### The biaxial strain in the (001) plane at which LaSO (Cmce) reaches a given density

Target: a density of 5.63 g/cm³ for LaSO (Cmce), within 0.01 g/cm³. Variable: biaxial strain in the (001) plane. Method: PBEsol in Quantum ESPRESSO. Runs can be made only at -2.25, -1.5, -0.75 and 0 %. Settings in between cannot be run.

The first run is at -1.5 %. It gives 5.58 g/cm³. Because stretching a crystal usually lowers its density and the current value is too low, the next setting to try is -2.25 %. This yields 5.63 g/cm³. This lies within the tolerance. The search ends.